With SevenNet-0 in SevenNet, 13 crystals that contain copper are calculated one at a time until an elastic constant C11 within 8 GPa of 69 GPa is found. The volume per atom of each candidate is known from earlier calculations and is listed below.

```
candidate    structure  volume per atom (Å³)
Ni3Cu       Cu3Au type                  11.0
CuSbTe2          P-4m2                  33.1
MgZn2CuO4        P-42m                  12.3
CuRh           WC type                  13.4
AlCuF4            R-3m                  10.8
Fe2Co5Cu3         P3m1                  11.3
Ti3Cu2          I4/mmm                  15.1
NiCu2Ag         I4/mmm                  13.1
Mg5Cu2O7        I4/mmm                   9.6
ScCuF4            R-3m                  12.5
CuBiSe2            R3m                  28.0
Cu2GeSnO6           R3                  11.2
Ga2CuAgSe4         I-4                  24.2
```

Within crystals that contain copper, the volume per atom and the elastic constant C11 have so far tended to move in opposite directions, those with a larger volume per atom mostly having a lower elastic constant C11. This informs the selection.

1. The calculation of Ni3Cu, as first candidate, yields 231 GPa.
2. The result exceeds the target. The next candidate therefore has a larger volume per atom: Ga2CuAgSe4 (24.2 Å³), which gives 67 GPa.

That identifies the crystal in question, and the search stops here.